Here the task is to find, among 10 crystals of four elements, a crystal whose transverse speed of sound is 3.628 km/s, with a tolerance of 0.090 km/s. Each candidate is calculated separately with PET-MAD-S 1.6, running UPET 0.3.1.

I already know the mean atomic mass of all candidates. Here it is:

| candidate | structure | mean atomic mass (u) |
|---|---|---|
| Y3Sc3AlN7 | Cm | 37.62 |
| CaMg2AsN | C2/m | 35.52 |
| HfCdMoO6 | P312 | 53.65 |
| Ga2In4Sb3As3 | Cm | 99.06 |
| Cd2Sn2BiSb3 | C2 | 129.56 |
| ZnAg2SiS4 | I-4 | 54.68 |
| Zn2Hg2SeS3 | Pmm2 | 88.39 |
| Li2ZrWO6 | R3 | 38.49 |
| Cd2HgSeS2 | Imm2 | 94.75 |
| Sc3GaIn2N6 | Cm | 43.19 |

Earlier results tell me that, for crystals of four elements, the transverse speed of sound mostly goes down when the mean atomic mass goes up. This guides which candidate I try next.

My first choice is CaMg2AsN, with a result of 3.885 km/s. Too high, then. I move to Li2ZrWO6, whose mean atomic mass is higher at 38.49 u, and get 3.590 km/s. Li2ZrWO6 meets the target of 3.628 km/s with 3.590 km/s, after two runs.